The aim was to find which of 11 crystals of space group P4mm had a minimum direct gap of 3.416 eV, within 0.100 eV. The minimum direct gap was calculated for one candidate at a time with PBE in SIESTA 5.4.2. Earlier calculations had already given the formation energy for every candidate, as shown in the following table.

| candidate | formation energy (eV/atom) |
|---|---|
| KTaAl2O6 | −2.40 |
| CsLu2AsC | −0.45 |
| SrZr2PbO6 | −2.96 |
| SrHf2PbO6 | −3.02 |
| CaZrO3 | −3.36 |
| Ba3HfTi2O9 | −3.31 |
| ZrSnPb2O6 | −1.94 |
| CaZr2PbO6 | −2.91 |
| Na2Ca2SbAs | −0.75 |
| SrTi2PbO6 | −2.84 |
| PbZrO3 | −2.61 |

Among crystals of space group P4mm, a higher formation energy mostly went with a smaller minimum direct gap in earlier results, and the search made use of this.

The search started from CaZrO3, which gave 3.925 eV. To bring the value down, a higher formation energy was needed. CaZr2PbO6, with a formation energy of −2.91 eV/atom, came next and gave 3.406 eV. The search ended here, since this crystal was the one being looked for.